## Screening crystals of space group P4/mmm for a given elastic constant C11

Which of 11 crystals of space group P4/mmm has an elastic constant C11 of 194 GPa, within 10 GPa? The elastic constant C11 is calculated with MACE-MPA-0 in MACE 0.3.16, one candidate at a time.

Earlier calculations give the mean nearest-neighbour distance of each candidate, as listed below.

\begin{tabular}{lr}
\hline
candidate & mean nearest-neighbour distance (Å) \\
\hline
Ba2TaAsO6 & 2.191 \\
La2Al8Ni & 2.811 \\
Co2PdIrSi8 & 2.349 \\
TiNbSiC & 2.345 \\
Co2RhW & 2.613 \\
Cs2InAuI6 & 3.199 \\
HfNbN2 & 2.245 \\
SrPbO2 & 2.596 \\
Li2BiSbS4 & 2.671 \\
Al2Pd9Ge & 2.765 \\
TiTaCo6 & 2.550 \\
\hline
\end{tabular}

For crystals of space group P4/mmm, earlier results show that the elastic constant C11 is mostly lower when the mean nearest-neighbour distance is larger, so the next candidate is chosen with that in mind. The first candidate is Cs2InAuI6, and its elastic constant C11 comes out as 39 GPa. The result is too low. Next is La2Al8Ni, whose mean nearest-neighbour distance is smaller at 2.811 Å, and it gives 144 GPa. A straight line through the last two results puts the target at a mean nearest-neighbour distance of about 2.626 Å. Of those left, Co2RhW comes nearest (2.613 Å), and it gives 441 GPa. By a straight line through the last two results, the target lies at a mean nearest-neighbour distance of roughly 2.778 Å. Next is Al2Pd9Ge (2.765 Å), with a result of 197 GPa. This crystal meets the target within the tolerance, which ends the search.